### GaAs (zinc blende): lattice parameter a as controlled by share of Ga replaced by Al

Target: a lattice parameter a of 5.671 Å ± 0.001 Å for GaAs (zinc blende). The setting varied is share of Ga replaced by Al, and each run is an r2SCAN calculation in VASP. The available settings are limited to 0, 25, 50, 75 and 100 %.

Run 1 is at 25 % and gives 5.669 Å. This is too low, and a single run does not show which direction to take, so a second run is made at 75 %. It gives 5.675 Å. On a straight-line estimate the target falls at about 42 %, so the next run is at the nearest setting, 50 %. It gives 5.672 Å. As this is close enough to the target of 5.671 Å, no further runs were needed.